For CaMgSO (R3m), the pressure is varied until the lattice parameter a is within 0.01 Å of 3.49 Å. All runs use PET-OMat-S in UPET. Calculations are available only at 0, 2.5, 5 and 7.5 GPa.

Run 1: 0 GPa, result 3.56 Å. Value so far: too high. Physically, pressure usually shortens the lattice parameters. The search therefore moves to 2.5 GPa, with the result 3.52 Å. The last two runs, joined by a straight line, give an estimate of 4.4 GPa. At 5 GPa, the nearest setting available, the result is 3.49 Å. That lies within the tolerance, so no further runs are made.

All runs, in chronological order:

```json
[
  {"pressure (GPa)": 0, "a (Å)": 3.56},
  {"pressure (GPa)": 2.5, "a (Å)": 3.52},
  {"pressure (GPa)": 5, "a (Å)": 3.49}
]
```